Calculations with PET-OMat-S in UPET were run to find the biaxial strain in the (001) plane that brings the mean nearest-neighbour distance of BaCaNb2O6 (P4/mmm) to 2.1929 Å, within 0.0030 Å. For this search, the permitted settings are -4.5, -3, -1.5 and 0 % and no others.

At 0 %, the first run gives 2.2035 Å. It is known that stretching a crystal usually moves its atoms apart. As the current value is too high, the next setting is -1.5 %, and it gives 2.1929 Å. Since the result falls within the tolerance of the target, the search ends.